Finding the biaxial strain in the (001) plane that gives Ti4MnFeO8 (F-43m) the wanted density

I want to find the biaxial strain in the (001) plane at which Ti4MnFeO8 (F-43m) has a density of 4.71 g/cm³, to within 0.01 g/cm³. The runs use PBEsol in VASP. The setup allows runs at -2, -1, 0, +1 and +2 %, with no settings in between or beyond these.

The run at 0 % comes out at 4.77 g/cm³.
So far the result is too high. It is known that stretching a crystal usually lowers its density. That points to +2 % as the next setting, and it gives 4.71 g/cm³.
This meets the target of 4.71 g/cm³ within the tolerance, which ends the search.